Using MACE-MPA-0 in MACE, we calculate the maximum zone-centre phonon frequency without LO shift of 14 crystals of space group P4/mmm that contain oxygen one by one until a value of 410.28 cm⁻¹, within 20.00 cm⁻¹, is found.

Earlier calculations provide the bulk modulus of each candidate, listed as follows.

| candidate | bulk modulus (GPa) |
|---|---|
| CaTiAl2O6 | 187.32 |
| LaYAl2O6 | 194.19 |
| YTiSO2 | 130.91 |
| Ba2TaAsO6 | 116.92 |
| Ba2Hf3PbO9 | 165.53 |
| CeTiSO2 | 155.03 |
| Ba2VSbO6 | 129.07 |
| NaLaRu2O6 | 172.24 |
| Hf2SnPbO6 | 170.91 |
| WTeO6 | 167.16 |
| Ba2ZrRuO6 | 158.34 |
| RbKSb2O6 | 126.26 |
| CsNaNb2O6 | 160.98 |
| Sr3Fe2CuO6 | 92.82 |

Earlier results for crystals of space group P4/mmm that contain oxygen link a higher bulk modulus to a higher maximum zone-centre phonon frequency without LO shift in most cases, and the candidates are chosen accordingly.

1. As the first candidate, CaTiAl2O6 has a maximum zone-centre phonon frequency without LO shift of 871.07 cm⁻¹.
2. Being above the target, the result calls for a lower bulk modulus. The next candidate, Ba2TaAsO6 at 116.92 GPa, gives 649.84 cm⁻¹.
3. The value is too high. We therefore turn to Sr3Fe2CuO6, whose bulk modulus is lower at 92.82 GPa, and obtain 421.55 cm⁻¹.

This matches the target of 410.28 cm⁻¹, so the search ends with this crystal.